## A screen of films that contain arsenic by ionisation energy

The aim is to find, among 11 films that contain arsenic, a crystal whose ionisation energy is 5.29 eV to within 0.03 eV. Candidates were calculated one after another using PBE in VASP 6.6.1.

The table below gives, for each candidate, the band gap obtained in earlier calculations.

```
candidate            crystal structure    film  band gap (eV)
K2NaAlAs2(010)                    Ibam  22.7 Å            0.8
Al2Ga2InAs5(010)                    Cm   8.2 Å            1.2
Al2GaAsP2(11-20)                  P3m1   5.9 Å            0.5
Al2In3Sb3As2(11-20)                R3m   8.9 Å            1.0
Al4GaSb2As3(11-20)                 R3m   6.3 Å            0.2
Mg2As2O7(110)                     C2/m  10.4 Å            3.3
CuAgAs2S2(100)                  Pmn2_1   3.9 Å            0.4
GaAlAs2(11-20)                     R3m  10.2 Å            0.8
Al3AsP2(100)                    Pmn2_1   9.9 Å            1.0
Al3AsN2(100)                      Imm2   8.2 Å            1.5
Ga2In3As3P2(11-20)                 R3m   4.2 Å            1.7
```

Among films that contain arsenic, a larger band gap has in earlier results mostly gone together with a higher ionisation energy, and the search makes use of this.

1. A first calculation on Al2Ga2InAs5(010) yields 5.12 eV.
2. The value lies below the target. Al3AsN2(100), whose band gap is larger at 1.5 eV, is therefore calculated next and gives 5.21 eV.
3. The last two results define a straight line. It reaches the target at a band gap of about 1.8 eV. Among those left, Ga2In3As3P2(11-20) is closest, at 1.7 eV, and gives 5.31 eV.

This crystal meets the target within the tolerance and is the one sought.